A target mean nearest-neighbour distance among crystals that contain zirconium

We have 14 crystals that contain zirconium and want one whose mean nearest-neighbour distance is 2.5155 Å, plus or minus 0.0300 Å. One candidate at a time, we calculate it with PET-OMat-S in UPET. For each candidate the mean atomic mass is already available, as listed below.

```
candidate	structure	mean atomic mass (u)
ZrNiSi2	P4mm	51.52
ZrMnNi2	Amm2	65.89
ZrHfGe2O8	P422	45.25
ZrSiTe	P4/nmm	82.30
Zr4Hf2Ni3Pt3Ge6	P-4m2	106.61
ZrHfTi2Si8	Amm2	49.18
SrZrO3	cubic perovskite	45.37
ZrHfSe4	P4/mmm	97.60
ZrNiSi2	Pmm2	51.52
Zr2HfTiO8	C222	44.73
ZrNbMoC2	R3m	60.82
Zr2W2C3	R3m	83.74
ZrCu5	F-43m	68.16
ZrTa	P4/mmm	136.09
```

Among crystals that contain zirconium, a higher mean atomic mass has mostly gone with a larger mean nearest-neighbour distance in earlier results, so we can use the mean atomic mass as a guide. We start with ZrHfGe2O8, and its mean nearest-neighbour distance comes out at 1.8744 Å. Since that's too low, we look for a higher mean atomic mass. For Zr4Hf2Ni3Pt3Ge6 the mean atomic mass is 106.61 u, and the result is 2.6000 Å. A straight line through the last two results puts the target at a mean atomic mass of about 99.46 u. Of the crystals left, ZrHfSe4 comes nearest with 97.60 u, and it gives 2.8457 Å. Against what the rule of thumb suggests, ZrHfSe4 takes us further from the target, which shows the mean atomic mass isn't the whole story. Since that's too high, we look for a lower mean atomic mass. For ZrMnNi2 the mean atomic mass is 65.89 u, and the result is 2.5046 Å. This is close enough to the target of 2.5155 Å, so the search can stop with this crystal.